## Finding the share of Te replaced by Se that gives CdTe (zinc blende) a chosen mean nearest-neighbour distance

Task: find the share of Te replaced by Se that brings the mean nearest-neighbour distance of CdTe (zinc blende) to 2.687 Å. The result may deviate by 0.009 Å. We compute with r2SCAN in VASP 6.6.1. The available settings are 0, 25, 50, 75 and 100 %. No others can be used.

A run at 0 % comes first. It returns 2.840 Å. An extreme setting was tried first. The value there is too high. Only one direction is left open. Setting 25 % is run next. It yields 2.746 Å.

The linear estimate from the last two runs is about 41 %. We run the nearest setting, 50 %. The result is 2.718 Å. Draw a straight line through the last two points. It meets the target near 78 %. At 75 %, the closest setting, we get 2.689 Å. That lies within the tolerance. The search took four runs.